Locating a target uniaxial stress for Zr2HfNbO8 (Pmm2) by varying the strain along [001] under uniaxial stress

To find the strain along [001] under uniaxial stress that brings the uniaxial stress of Zr2HfNbO8 (Pmm2) to -2.11 GPa within 0.50 GPa, a series of MACE-MPA-0 calculations was run in MACE. Calculations are, however, available only at -1.6, -0.8, +0.8 and +1.6 %, so the answer must be drawn from these settings alone.

At +0.8 %, the calculation yields 2.23 GPa. Because more stretching needs more tensile stress, a value that is too high indicates which side of the range to explore. The next run, at -1.6 %, yields -5.09 GPa. On a linear estimate, the target should be met at approximately -0.62 %. The closest setting on offer is -0.8 %, and there the result is -2.44 GPa. This falls within the tolerance, and the search concludes after three runs.